## Selection among crystals that contain zinc by minimum direct gap

The aim is to identify, among 13 crystals that contain zinc, a crystal whose minimum direct gap is 1.438 eV within 0.100 eV. Candidates are calculated sequentially with PBEsol, using VASP. Earlier calculations give the following values of formation energy for the candidates.

```
candidate,structure,formation energy (eV/atom)
Mg5ZnO6,P4/mmm,-2.59
Mg2Zn3CdS6,P3m1,-0.96
Zn2InAgTe4,I-42m,-0.30
Zn3CdTe4,P6_3mc,-0.38
MgZn2GeO4,Pm,-1.62
ZnCdCu4Si2Se8,Pm,-0.37
ZnPbSeS,R3m,-0.46
Zn2GaPN4,I-4,-0.57
Zn6Te3Se2S,Pm,-0.53
ZnCdMo2O8,P2,-1.83
HfZnCu2S4,I-4,-0.80
Zn5Te2S3,C2,-0.61
MgZnPI,P3m1,-0.45
```

The selection relies on a trend seen in earlier results for crystals that contain zinc: a higher formation energy mostly accompanies a smaller minimum direct gap.

The search begins with Zn2InAgTe4, which gives 0.554 eV. The result is too low. The next candidate therefore has a lower formation energy: HfZnCu2S4, at -0.80 eV/atom, which gives 1.593 eV. The last two results, taken on a straight line, reach the target at a formation energy of approximately -0.73 eV/atom. The candidate closest to this value is Zn5Te2S3 (-0.61 eV/atom), for which the result is 1.480 eV. This lies within the tolerance, which identifies this crystal as the one sought.